The task is to find, among 9 crystals of three elements, one whose estimated Vickers hardness is 16.74 GPa to within 1.00 GPa. Each candidate is calculated separately with AM05 in VASP 6.6.1.

The table below lists the bulk modulus of every candidate, taken from earlier calculations.

| candidate | structure | bulk modulus (GPa) |
|---|---|---|
| Al3SbAs2 | I-4m2 | 63.4 |
| In4Sb3P | P-43m | 45.1 |
| B4Sb3As | P-43m | 111.6 |
| B4SbAs3 | P-43m | 128.3 |
| AlGa2As3 | I-4m2 | 68.2 |
| B3PN2 | I-4m2 | 274.8 |
| In3Sb2P | Imm2 | 46.6 |
| AlGa2Sb3 | I-4m2 | 50.4 |
| B3PN2 | Imm2 | 271.8 |

Earlier results for crystals of three elements show that those with a higher bulk modulus mostly have a higher estimated Vickers hardness. This guides the choice. The first candidate is B3PN2 (Imm2), with an estimated Vickers hardness of 38.16 GPa. This is too high, so the next candidate should have a lower bulk modulus: B4Sb3As, with 111.6 GPa. It gives 14.14 GPa. The linear estimate from the last two results is a bulk modulus of about 128.9 GPa. Of the crystals left, B4SbAs3, at 128.3 GPa, is nearest, and it gives 17.18 GPa. Its value matches the target of 16.74 GPa within the tolerance, and the search stops after three runs.